Which strain along [001] under uniaxial stress gives Ba2HfPbO6 (P4/mmm) a minimum direct gap of 1.347 eV, within 0.030 eV? Calculations with r2SCAN+SOC, carried out in the unnamed plane-wave code, settle this. The accessible settings are limited to -2.4, -1.2, 0, +1.2 and +2.4 %.

At 0 %, the first calculation gives 1.165 eV.

This value is too low. One run does not show which way to move, so a second run is made at -2.4 %. It gives 1.511 eV.

Fitting a straight line through the last two runs suggests about -1.3 %. At -1.2 %, the nearest available setting, the value is 1.334 eV.

This result is within the tolerance. No further run is needed.